**Which strain along [001] under uniaxial stress gives AlGa2Sb3 (Pm) the wanted volume per atom**

Question: which strain along [001] under uniaxial stress brings the volume per atom of AlGa2Sb3 (Pm) to 29.46 Å³, within 0.03 Å³? Method: r2SCAN in VASP. No setting other than -1, 0, +1 and +2 % is open for a run.

Starting at 0 % gives a value of 29.09 Å³. So far the result is too low. Since stretching a crystal usually gives it more volume, the search moves to +2 %. The value there is 29.46 Å³. This lies close enough to the target of 29.46 Å³. The search stops after two runs.